Search over pressure for a target lattice parameter a in AgCl (rock salt)

For AgCl (rock salt), the goal is a lattice parameter a of 5.3327 Å within 0.0100 Å, and the pressure that gives it is sought through PBE+D3(BJ) calculations in VASP. The available settings were limited to 0, 2, 4, 6 and 8 GPa.

The search begins at 0 GPa, with a result of 5.5058 Å. So far the result is too high, and because pressure usually shortens the lattice parameters, the search moves to 4 GPa. There the calculation gives 5.3849 Å. Drawing a straight line through the last two results puts the target at about 5.7 GPa. Of the available settings, 6 GPa is nearest, and it gives 5.3375 Å. This is within the tolerance, and the search ends after three runs.